A maximum gap near the Fermi level of 1.60 eV, within 0.04 eV, is sought among 11 antimony-doped crystals that contain phosphorus. The maximum gap near the Fermi level of each candidate is obtained separately from an r2SCAN calculation in VASP. The following table gives, for each candidate, the change in volume per atom obtained in earlier calculations.

```
candidate  crystal structure                      defect  change in volume (%)
CdP2                  Pna2_1  Sb-doped, cell of 24 atoms                 3.128
AlGa3P4                P-4m2  Sb-doped, cell of 32 atoms                 2.281
CdSiP2                 I-42d  Sb-doped, cell of 32 atoms                 3.109
BP                  wurtzite  Sb-doped, cell of 72 atoms                 1.357
AlGa4As4P                R3m  Sb-doped, cell of 30 atoms                 1.667
MgGeP2                 I-42d  Sb-doped, cell of 32 atoms                 2.250
Sr2ZnBiP              P2_1/m  Sb-doped, cell of 30 atoms                -0.491
ZnSnP2                 I-42d  Sb-doped, cell of 32 atoms                 0.685
Al5As2P3                 R3m  Sb-doped, cell of 30 atoms                 1.796
Ag3PS4                Pmn2_1  Sb-doped, cell of 32 atoms                 1.420
AlGa2As2P               Imm2  Sb-doped, cell of 30 atoms                 1.678
```

Among antimony-doped crystals that contain phosphorus, a larger change in volume per atom has generally gone together with a larger maximum gap near the Fermi level in earlier results, which helps to decide which candidate to try. The first candidate is Sb-doped Ag3PS4, with a calculated maximum gap near the Fermi level of 0.81 eV. That is too low, so a crystal with a larger change in volume per atom is chosen next: Sb-doped CdP2, whose change in volume per atom is 3.128 %. It gives 1.58 eV. The result lies within the allowed deviation from the target, and this crystal ends the search.